Our question concerns GaN (wurtzite): for which biaxial strain in the (11-20) plane is its strain normal to the plane equal to 1.4 %, within a tolerance of 0.2 %? We answer it by calculation, using VASP 6.6.1 with PBE. The calculations can be carried out only at the following settings: -3, -1.5, +1.5 and +3 %.

Our starting point is -1.5 %, which gives 1.0 %. The value so far is too low. We know that a crystal that is stretched in a plane usually gets thinner across it, so the next setting to try is -3 %. It gives 2.1 %. The search ends without a setting that meets the tolerance. The target of 1.4 % lies between the results for -3 % and -1.5 %, which are neighbouring settings, but neither result is close enough. The closer of the two is -1.5 %, with 1.0 %. A straight line between the two results reaches the target at about -2.0 %.